Finding the strain along [100] under uniaxial stress that gives KNbO3 (P4mm) a chosen electronic permittivity

The aim is to set the strain along [100] under uniaxial stress so that KNbO3 (P4mm) reaches an electronic permittivity of 5.832, to within 0.010. Calculations with PBEsol in VASP are used for this. Calculations can be run at 0, +0.8, +1.6 and +2.4 %, and at no other setting.

At 0 %, the starting point, the value is 5.803.

Starting at an extreme setting gave a value that was too low. Only one direction is now open. The next run uses +0.8 % and returns 5.870. We stop here with no setting found. Between the neighbours 0 % and +0.8 %, the results straddle 5.832. Neither is within the tolerance. 0 % is nearest, giving 5.803. A straight line through both results hits the target at around +0.35 %.